The pressure at which AlBAs2 (R3m) reaches a given lattice parameter a

Let us ask at what pressure the lattice parameter a of AlBAs2 (R3m) equals 3.6128 Å, allowing a tolerance of 0.0100 Å. The answer comes from calculations with PBEsol, made in GPAW. Only a discrete set of settings can be examined here, namely 0, 5, 10, 15 and 20 GPa.

Starting at 0 GPa, we find 3.6772 Å.

The value so far is too high. Since pressure usually shortens the lattice parameters, the next setting lies on the side that corrects this, and it is 10 GPa. It gives 3.5450 Å.

The last two runs, joined by a straight line, point to roughly 4.9 GPa. At 5 GPa, the nearest available setting, the result is 3.6078 Å.

At 5 GPa we obtain 3.6078 Å, which meets the target of 3.6128 Å. The search took three runs.